Search over biaxial strain in the (001) plane for a target minimum direct gap of CsSnBrCl2 (P4/mmm)

Calculations with PBEsol, performed in ABINIT, were used to establish at which biaxial strain in the (001) plane the minimum direct gap of CsSnBrCl2 (P4/mmm) came to 0.461 eV within a tolerance of 0.020 eV. No settings other than 0, +1, +2 and +3 % could be used for the runs.

The search began at +2 %, where the result was 0.594 eV. This was higher than the target. A single result did not show in which direction to move, so the calculation was repeated at 0 %, which gave 0.306 eV.

A linear estimate from the last two runs placed the target near +1.1 %. The run was made at the closest available setting, +1 %, and gave 0.455 eV. As this was within the tolerance, the search stopped at that point.